Finding a crystal with a target maximum zone-centre phonon frequency without LO shift among crystals of space group R3m

The question is which of 16 crystals of space group R3m has a maximum zone-centre phonon frequency without LO shift of 163.22 cm⁻¹, within 20.00 cm⁻¹. The maximum zone-centre phonon frequency without LO shift is calculated for one candidate at a time with PBEsol in VASP.

From earlier calculations, the volume per atom of each candidate is already known:

| candidate | volume per atom (Å³) |
|---|---|
| ScAlIn2N4 | 11.2 |
| Au2IBr | 30.4 |
| GaInN2 | 13.4 |
| PtGeTeS | 19.6 |
| Ca2TeSe | 38.5 |
| GaInP2 | 22.7 |
| GaInAs2 | 25.5 |
| GeSe | 21.9 |
| LiNbO3 | 12.3 |
| PbZrO3 | 14.5 |
| LiAgCl2 | 22.7 |
| Al2In3Sb3As2 | 29.8 |
| InBSb2 | 25.6 |
| Sc2CdO4 | 13.3 |
| Cs2TiBr3Cl3 | 31.5 |
| AuSbTe2 | 26.4 |

In crystals of space group R3m, the volume per atom and maximum zone-centre phonon frequency without LO shift have tended to move in opposite directions in earlier results: a larger volume per atom mostly means a lower maximum zone-centre phonon frequency without LO shift. That guides the search.

Starting with PbZrO3, the calculated maximum zone-centre phonon frequency without LO shift is 562.83 cm⁻¹.

That is too high, so the next candidate should have a larger volume per atom: Au2IBr, with 30.4 Å³. It gives 153.51 cm⁻¹.

That is within tolerance, so this crystal is the answer to the search.